At which pressure does the band gap of AlBP2 (P-4m2) come to 0.49 eV, within 0.03 eV? Calculations with PBEsol in GPAW answer this. The data set covers 0, 5, 10 and 20 GPa and no intermediate settings.

First, at 5 GPa: 0.35 eV. Too low so far. A single point cannot tell which way the value moves, so another run is made at 0 GPa, giving 0.51 eV. This is within the tolerance, so the search ends here. Between the runs, an interpolation places exactly 0.49 eV at about 0.63 GPa.